## Search for the share of P replaced by N that yields a specified volume per atom in ZrP (rock salt)

For ZrP (rock salt), the share of P replaced by N is sought at which a volume per atom of 16.558 Å³ is obtained, with a tolerance of 0.300 Å³. All runs were carried out with PBEsol in VASP. Runs are possible at 0, 25, 50, 75 and 100 % only, and no other settings were considered.

A first run at 75 % gives 13.448 Å³.

With the value too low and the direction of change not yet known, a second setting, 25 %, is tried. This gives 16.549 Å³. Since the deviation from 16.558 Å³ is within the tolerance, this setting was accepted and the search was terminated after two runs.